The aim is to find the share of Ga replaced by Al at which the lattice parameter c of Ga4As3P (Amm2) reaches 11.247 Å, within 0.001 Å. This is determined with PET-OMAD-S calculations in UPET 0.3.1. Runs are available at 0, 12.5, 50, 87.5 and 100 % and at no intermediate or further settings.

The first calculation is done at 87.5 % and gives 11.244 Å.
This is too low. Since one run does not show which direction to go, a second run is made at 12.5 %. It gives 11.216 Å.
A linear estimate based on the last two runs gives 96 %. This is rounded to the nearest available setting, 100 %, which gives 11.247 Å.
This is within the tolerance, so the search ends after three runs.

The following table gives every run described above, in the order performed.

| share replaced (%) | c (Å) |
|---|---|
| 87.5 | 11.244 |
| 12.5 | 11.216 |
| 100 | 11.247 |